The biaxial strain in the (001) plane at which the mean nearest-neighbour distance of GeSnTeSe (Pmm2) comes to 2.858 Å, within 0.002 Å, is sought. Calculations were performed with PET-MAD-S 1.6 in UPET 0.3.1. No settings other than -0.75, 0, +0.75 and +1.5 % were considered in the calculations.

First, a run at 0 % is performed, giving 2.843 Å.

The next run used +1.5 %, which gave 2.871 Å. This setting was chosen on the side indicated by physics, since stretching a crystal usually moves its atoms apart and the preceding value was too low.

The target is estimated at about +0.80 % by a straight line through the two latest runs. The nearest setting that can be used is +0.75 %, and it gives 2.858 Å.

The target 2.858 Å is thereby reached within the tolerance, and no further runs were made.